This section searches 10 single layers that contain selenium for an electron affinity of 5.333 eV within 0.030 eV, calculating one candidate at a time with PW91 in SIESTA. Values of the mean nearest-neighbour distance are available for every candidate from prior calculations. They are given in the table.

```
candidate     mean nearest-neighbour distance (Å)
BiSbTeSe2                                   2.951
Bi2Sb2Te3Se3                                2.956
HfSe2                                       2.693
PtSe2                                       2.555
GeSn3Se7S                                   2.675
ZrPtSe4                                     2.600
HfPtSe4                                     2.596
ZrSe2                                       2.712
SnSe2                                       2.771
PtSnSe4                                     2.588
```

In earlier results for single layers that contain selenium, the mean nearest-neighbour distance and the electron affinity mostly rise together, a larger mean nearest-neighbour distance corresponding to a larger electron affinity. This trend directs the search.

The first calculation, for HfSe2, yields an electron affinity of 4.976 eV. Since the value is too low, the search moves to a larger mean nearest-neighbour distance and takes SnSe2 (2.771 Å), which yields 5.350 eV. The crystal sought has thereby been found, after two runs in total.